A search over biaxial strain in the (0001) plane for a target density of TaWSeS3 (P3m1)

At which biaxial strain in the (0001) plane does TaWSeS3 (P3m1) have a density of 7.93 g/cm³, within 0.01 g/cm³? We answer this question with PBE+D3(BJ) calculations in VASP 6.6.1. For this question, the available settings are -0.5, 0, +0.5 and +1 %, and we cannot compute any values in between.

We begin with a run at 0 %, which gives 8.00 g/cm³. So far the result is too high. We know that stretching a crystal usually lowers its density. This points to +1 %, which yields 7.86 g/cm³. From a linear estimate based on the last two runs, we expect the target near +0.50 %. We run at +0.5 %, the closest available setting, and obtain 7.93 g/cm³. Since the value is within the tolerance, the search ends.

Here are all the runs described above, listed from first to last:

| strain (%) | density (g/cm³) |
|---|---|
| 0 | 8.00 |
| 1 | 7.86 |
| 0.5 | 7.93 |